### Finding the pressure that gives LiInO (P4/mmm) a chosen change in volume per atom

Using PET-MAD-S 1.6 in UPET 0.3.1, we will search for the pressure at which the change in volume per atom of LiInO (P4/mmm) comes to -6.5 %, allowing a deviation of 0.4 %. For this question, the allowed settings are 2.5, 5, 7.5 and 10 GPa. A run at any other setting is not possible.

Our first try is at 5 GPa, and it gives -5.2 %. This value is above the target, and one point alone does not show the direction to move. A second run at 7.5 GPa gives -7.4 %. The search ends without a match. The target of -6.5 % lies between the results for 5 GPa and 7.5 GPa, which are neighbouring settings, but neither result is within the tolerance. The closer one is 7.5 GPa, with -7.4 %. A straight line between the two results reaches the target at about 6.5 GPa.